For Bi2Te2Se (single layer), which share of Se replaced by S gives an ionisation energy of 5.85 eV, within 0.01 eV? I find out by running HSE06 calculations in VASP. For the structures themselves I relied on a prior relaxation with PBEsol. You can choose among 0, 33.3, 66.7 and 100 %, since these are the settings at which runs can be done.

Starting at 66.7 %, I obtain 5.89 eV.

I am above the target and do not yet know in which direction to go. At 33.3 % I get 5.85 eV. This is within the tolerance of the target, so I stop here after two runs.